For SrSc2HfO6 (Imm2), which biaxial strain in the (001) plane gives a strain normal to the plane of -1.1 %, to within 0.1 %? Calculations with MACE-MPA-0+D3(BJ), run in MACE 0.3.16, will tell us. Calculations can only be run at the following settings: -1.5, -0.75, +0.75 and +1.5 %.

We start at +0.75 %, which gives -0.5 %. At this stage the value is too high. We know that a crystal that is stretched in a plane usually gets thinner across it, so we move to +1.5 % and obtain -1.1 %. This result is close enough to the target, so no further runs are needed.